**Mean nearest-neighbour distance of Al2InN3 (I-4m2) as a function of biaxial strain in the (001) plane**

Calculations with PBEsol in Quantum ESPRESSO are used to determine the biaxial strain in the (001) plane at which Al2InN3 (I-4m2) has a mean nearest-neighbour distance of 1.938 Å, within 0.001 Å. Runs can be carried out at -4.5, -3, -1.5 and 0 %, and at no other settings.

The first run, at 0 %, gives 1.947 Å.

Given that stretching a crystal usually moves its atoms apart, and that the present value is too high, the setting −1.5 % follows. Its result is 1.938 Å.

In total two runs were needed, as this result falls within the tolerance.